A search for a given minimum direct gap among crystals of space group R3m

Task: among 9 crystals of space group R3m, find one with a minimum direct gap of 0.75 eV, within 0.07 eV. Each candidate is calculated separately with PBE+U in VASP 6.6.1.

Known from earlier calculations, the volume per atom of each candidate is given in the following table.

| candidate | volume per atom (Å³) |
|---|---|
| V2MnCoSb2 | 16.48 |
| PbTiO3 | 12.94 |
| V2MnCoP2 | 12.92 |
| HfTiPb2O6 | 13.71 |
| BaCeO2F2 | 17.05 |
| Zn4TeSe3 | 24.68 |
| V2MnCoBi2 | 17.78 |
| Zn4Se3O | 20.19 |
| V2MnCoAs2 | 14.15 |

Among crystals of space group R3m, earlier results show that a larger volume per atom mostly goes with a smaller minimum direct gap. We use this to choose the next candidate.

The first candidate is V2MnCoSb2, with a minimum direct gap of 0.67 eV. That is too low, so the next candidate should have a smaller volume per atom: V2MnCoAs2, with 14.15 Å³. It gives 0.77 eV. That is close enough to 0.75 eV: V2MnCoAs2 gives 0.77 eV, and two runs were needed.